The study seeks the thickness of a film with (001) faces at which BaO2 (I4/mmm) has a minimum direct gap of 2.16 eV, within 0.02 eV. We run PBEsol in VASP to find it. Runs are available at 3.4, 6.9, 10.3 and 13.7 Å and at no other setting.

The first run, at 13.7 Å, gives 2.11 eV.

With the first run at an end setting already too low, the search continues in the one direction left open. It tries 10.3 Å and obtains 2.16 eV. With this the search reaches 2.16 eV within the tolerance and stops.